Search over pressure for a target lattice parameter a of ZnPb2F6 (I4/mmm)

The aim is a lattice parameter a of 3.914 Å for ZnPb2F6 (I4/mmm), within 0.003 Å, and the pressure needed for it is determined by calculation (r2SCAN+rVV10, the unnamed code). Runs are possible at 0, 2.5, 5 and 7.5 GPa and at no other settings.

A first run was made at 0 GPa, giving 3.953 Å.

With the value so far being too high, the search is moved towards 5 GPa, because pressure usually shortens the lattice parameters. This run gives 3.912 Å.

The result lies within the tolerance of the target, and no further runs are made. In total, two runs were required.